For AlGaIn2O6 (R3), which biaxial strain in the (0001) plane gives a mean nearest-neighbour distance of 1.9913 Å within 0.0010 Å? Calculations with MACE-MPA-0 in MACE answer this. The run grid is fixed at -1.6, -0.8, 0, +0.8 and +1.6 %. Points between these settings cannot be run.

At +0.8 %, the first calculation gives 1.9992 Å. The last result was too high. The next step follows because stretching a crystal usually moves its atoms apart. It is -0.8 %, which gives 1.9844 Å. A linear estimate puts the target near -0.05 %. The run at 0 %, the nearest available, gives 1.9916 Å. The target was 1.9913 Å. This result is within the tolerance, so the search stops.